This section records a search among 10 crystals that contain lanthanum for one with a band gap of 3.232 eV, within 0.200 eV. Each candidate was calculated in turn with HSEsol in VASP. The structures used here were relaxed beforehand with r2SCAN. For all candidates, the mean atomic mass was known beforehand. It is listed here.

```
candidate,structure,mean atomic mass (u)
LaAl2BiO6,P-3m1,49.8
La2Lu2N3F3,Pm,72.7
LaYO3,P3m1,55.2
La6TiVO12,P-62m,56.2
LaNbSe4,C2/c,91.3
LaScO3,P3m1,46.4
La3TiO6,P-62m,56.1
LaLuAl2O6,P-3m1,46.4
NaLaSi2O6,P4/mmm,31.4
LaYAl2O6,P-3m1,37.8
```

I relied on a trend seen in earlier results for crystals that contain lanthanum: where the mean atomic mass is higher, the band gap mostly falls. I started with La3TiO6, which gives 0.000 eV. The result lies below the target, so the next candidate was NaLaSi2O6, with a lower mean atomic mass of 31.4 u. Its result is 4.932 eV. The linear estimate from the last two results is a mean atomic mass of about 39.9 u. Among the remaining crystals, LaYAl2O6 with 37.8 u is nearest, and its result is 5.026 eV. The result for LaYAl2O6 moved away from the target, against the rule of thumb, so the mean atomic mass is not all that counts. I continue the search. Since the result is too high, the next candidate has a higher mean atomic mass. I chose LaAl2BiO6 (49.8 u), which gives 3.214 eV. So this is the crystal that the search was meant to find, reached after four runs.